# Search over biaxial strain in the (001) plane for a target band gap of SiGeO4 (P2_1/c)

At which biaxial strain in the (001) plane does the band gap of SiGeO4 (P2_1/c) reach 3.845 eV, within 0.020 eV? r2SCAN calculations in VASP 6.6.1 are used to find out. The accessible settings are limited to 0, +0.75, +1.5 and +2.25 %.

We start at 0 % and obtain 3.897 eV. Too high a value from the first run, made at the outermost setting, leaves one side to search. Running +0.75 % next yields 3.781 eV. Between the neighbouring settings 0 % and +0.75 %, the result crosses 3.845 eV, but neither setting lands within the tolerance. The nearest result is 3.897 eV, at 0 %. Interpolating linearly between the two gives about +0.34 % for the target.